The question is which of 13 crystals of 5 elements has a volume per atom of 11.8 Å³ to within 0.5 Å³. The volume per atom is obtained candidate by candidate from SevenNet-l3i5 calculations in SevenNet.

For each candidate, the mean atomic mass is known in advance, as the following table shows.

| candidate | structure | mean atomic mass (u) |
|---|---|---|
| Sr2LiLaTi4O12 | I4/mmm | 35.23 |
| Ni2PdPtIr4Si8 | Cm | 88.28 |
| Sr3CaSc2Ru2O12 | R3 | 39.35 |
| Zr2TaVC2N2 | Pm | 58.30 |
| ZrTiSnPbO6 | Pmm2 | 56.10 |
| Ba5SrGaBiO2 | Pmm2 | 108.50 |
| La2MnCoSiGe | Pm | 82.07 |
| BaAlBO3F2 | P-62c | 32.64 |
| Cd4SiGe3As4P4 | P1 | 69.95 |
| BaSrHfNbO6 | F-43m | 59.23 |
| Mn2AlInCd2Cu2 | P4mm | 75.45 |
| NdTaZnPbO6 | F-43m | 69.38 |
| Sc3ZrHf4Si4Ge4 | Cm | 83.93 |

For crystals of 5 elements, earlier results indicate that the mean atomic mass and the volume per atom mostly rise together, with a higher mean atomic mass going with a larger volume per atom. We let this guide the search.

For the first candidate, ZrTiSnPbO6, the calculation gives 14.5 Å³.

The result is too high, so we pick Sr2LiLaTi4O12, which has a lower mean atomic mass of 35.23 u. Its calculation gives 12.0 Å³.

The search is thus finished after two runs, since this crystal is the one we set out to find.